Which of these 13 crystals of space group P2 has a band gap of 6.28 eV, within 0.20 eV? Each candidate is calculated in turn, with HSEsol in VASP. Before these calculations, the structures were relaxed with PBEsol. Candidates and their known mean atomic mass:

```
candidate   mean atomic mass (u)
YScTa2O8                   51.98
ZrHfTiSnO8                 47.02
InCuW2O8                   56.17
Si2GeSnSe8                 73.27
ZrSiGePbO8                 43.93
HfSiGeO6                   41.69
Zn6AsP2Br3                 64.07
AlCuW2O8                   48.85
Sc2TaNbO8                  40.98
HfSiGePbO8                 51.20
Zn2PBr                     60.41
Zn2AsBr                    71.40
ScCuW2O8                   50.35
```

In crystals of space group P2, the band gap is mostly smaller where the mean atomic mass is higher. Earlier results show this, and we use it to choose.

The first candidate is Zn2AsBr. Its band gap comes out at 1.09 eV.

The value falls short. The choice moves to a lower mean atomic mass: HfSiGeO6, at 41.69 u. It gives 6.18 eV.

This meets the target: HfSiGeO6, with 6.18 eV. It took two runs.